**Reaching a set volume per atom in ZnS (P6_3mc) by adjusting the biaxial strain in the (0001) plane**

This section searches for the biaxial strain in the (0001) plane at which ZnS (P6_3mc) has a volume per atom of 19.286 Å³, within 0.020 Å³. The runs use PET-MAD-S 1.6+D3(BJ) in UPET. At present, the runs are limited to 0, +0.5, +1 and +1.5 %.

First, at +1 %: 19.535 Å³.

So far the result is too high, and stretching a crystal usually gives it more volume. This points to 0 % as the next setting. It gives 19.273 Å³.

This is within the tolerance, so the search ends here.

Interpolated between the runs, +0.050 % is roughly where exactly 19.286 Å³ would be reached.